Using LDA in SIESTA 5.4.2, runs at several settings of the biaxial strain in the (0001) plane are made until the minimum direct gap of Mo4SeS7 (P3m1) lies within 0.010 eV of 1.487 eV. All calculations start from structures relaxed with PBE+D3(BJ). Calculations are available only at -1.5, -1, -0.5 and 0 %.

A first calculation at 0 % gives 1.355 eV.

The first run sat at the limit of the available settings and fell short of the target. The next run, with -0.5 %, gives 1.419 eV.

A straight line through the last two runs reaches the target at about -1.03 %. The nearest available setting is -1 %, which gives 1.485 eV.

This meets the target of 1.487 eV within the tolerance, and no further runs are needed.